### Tuning the volume per atom of Ga4Sb3As (Cm) by pressure

This search looks for the pressure at which the volume per atom of Ga4Sb3As (Cm) hits 26.062 Å³ to within 0.040 Å³, using LDA as implemented in SIESTA 5.4.2. Only 0, 0.5, 1, 1.5 and 2 GPa are available as settings for a run.

Starting point: 1 GPa, which gives 26.258 Å³. The value so far is too high. Since pressure lowers the volume per atom, the next setting to try is 1.5 GPa, which gives 26.053 Å³.

That meets the target of 26.062 Å³ within the tolerance, so no further runs are needed. The setting that would give exactly 26.062 Å³ lies, by interpolation, near 1.478 GPa.